Screening films that contain germanium by minimum direct gap

The aim is a crystal with a minimum direct gap of 1.8 eV, within 0.1 eV, chosen from 12 films that contain germanium. Candidates are calculated one by one with r2SCAN in the unnamed code.

I start from the mean nearest-neighbour distance of the candidates, which is known from earlier calculations:

| candidate | crystal structure | film | mean nearest-neighbour distance (Å) |
|---|---|---|---|
| Ge2SnTe2S(010) | Cm | 8.4 Å | 2.5869 |
| MgGeP2(010) | Pna2_1 | 4.1 Å | 2.2794 |
| ThGeO4(001) | I4_1/a | 5.7 Å | 1.8585 |
| LiGeBO4(100) | I-4 | 6.8 Å | 1.5941 |
| GeSn3C2(11-20) | P3m1 | 7.6 Å | 2.2263 |
| Ti2GeSnO8(001) | Immm | 9.8 Å | 1.8858 |
| Al2Ga2GeO8(001) | C2/m | 22.9 Å | 1.8250 |
| Si4GeC(110) | P-1 | 13.8 Å | 2.0134 |
| Mg2Ge(110) | antifluorite | 13.5 Å | 2.7228 |
| GeSnSeS(11-20) | R3m | 8.0 Å | 2.5455 |
| Ga2GeTe(110) | I-42d | 16.8 Å | 2.5057 |
| CdGeAs2(110) | I-42d | 4.2 Å | 2.4118 |

Among films that contain germanium, a larger mean nearest-neighbour distance has mostly gone with a smaller minimum direct gap in earlier results, so I let that steer the search. The first candidate is Ge2SnTe2S(010). It gives 1.2 eV. That is too low, so I turn to a crystal with a smaller mean nearest-neighbour distance: CdGeAs2(110), at 2.4118 Å. It gives 1.2 eV. Since the value lies below the target, I choose a crystal with a smaller mean nearest-neighbour distance. This is GeSn3C2(11-20) (2.2263 Å), which gives 0.5 eV. This goes against the rule of thumb: GeSn3C2(11-20) takes me further from the target. So the mean nearest-neighbour distance is not the whole story, and I keep going. Since the value lies below the target, I choose a crystal with a smaller mean nearest-neighbour distance. This is Al2Ga2GeO8(001) (1.8250 Å), which gives 2.2 eV. A linear estimate from the last two runs gives a mean nearest-neighbour distance of about 1.9194 Å. The closest candidate still available is Ti2GeSnO8(001), at 1.8858 Å, and it comes out at 1.8 eV. That is within the tolerance, so this is the crystal I was looking for.